**A wanted Young's modulus among crystals that contain mercury: work so far**

The question is which of 11 crystals that contain mercury has a Young's modulus of 69 GPa, within 1 GPa. I answer it by calculating the candidates one after another with PBEsol in the unnamed plane-wave code.

Here are the known values of the mean nearest-neighbour distance for the candidates, taken from earlier calculations.

| candidate | structure | mean nearest-neighbour distance (Å) |
|---|---|---|
| Ti4HgPbC2 | P-6m2 | 2.334 |
| ZnCd3HgSe5 | Cm | 2.559 |
| Hg2SnS3 | P-3m1 | 2.752 |
| Cd3HgTe3S | R3m | 2.655 |
| Hg2GeSnAs4 | I-4 | 2.523 |
| MgCd2HgTe4 | I-4 | 2.797 |
| Cu2HgGeTe4 | I-42m | 2.587 |
| Hg2TeSe | R3m | 2.695 |
| Zn5HgSe2S4 | P3m1 | 2.350 |
| ZnHg2Te3 | C2 | 2.682 |
| ZnHg3Te2S2 | Cm | 2.528 |

To choose the next candidate, I relied on earlier results for crystals that contain mercury: in these, a larger mean nearest-neighbour distance mostly comes with a lower Young's modulus. I started with Hg2TeSe. Its Young's modulus comes out as 37 GPa. The value is below the target. I therefore chose Cu2HgGeTe4, with its smaller mean nearest-neighbour distance of 2.587 Å, and got 56 GPa. From a linear estimate over the last two runs, the mean nearest-neighbour distance should be about 2.513 Å. The closest remaining candidate is Hg2GeSnAs4 at 2.523 Å, which gives 68 GPa. With this result, I have found the crystal I was looking for, after three runs.